The aim is to find the share of Si replaced by Sn that gives Si3Ge3N8 (P-6) a volume per atom of 12.45 Å³, to within 0.10 Å³. We run calculations with PET-OMat-S+D3(BJ) in UPET 0.3.1 to find it. Only the following settings are possible for the runs: 0, 33.3, 66.7 and 100 %.

We start at 0 %. The result is 11.41 Å³.

The search started at one end of the range, and the result was too low. That leaves only the settings on one side. I chose 33.3 % for the next run. The result was 12.38 Å³. This is within the tolerance, and the search is finished.